# Adjusting the biaxial strain in the (110) plane to reach a set mean nearest-neighbour distance in HfTiNbN3 (I4mm)

At which biaxial strain in the (110) plane does the mean nearest-neighbour distance of HfTiNbN3 (I4mm) come to 2.176 Å, within 0.002 Å? This was determined from PET-OMat-S calculations performed in UPET 0.3.1. Runs are available at -1.5, 0, +1.5 and +3 % and at no other settings.

At −1.5 %, the initial run gave a value of 2.131 Å. It is known that stretching a crystal usually moves its atoms apart. With the current value too low, the search moved to +1.5 %, where the result was 2.173 Å. The value moved towards the target without reaching it. A further calculation at +3 % returned 2.177 Å. The result is within the tolerance, and no further runs were needed. In total the search took three runs. By interpolation, the precise value of 2.176 Å corresponds to about +2.63 %.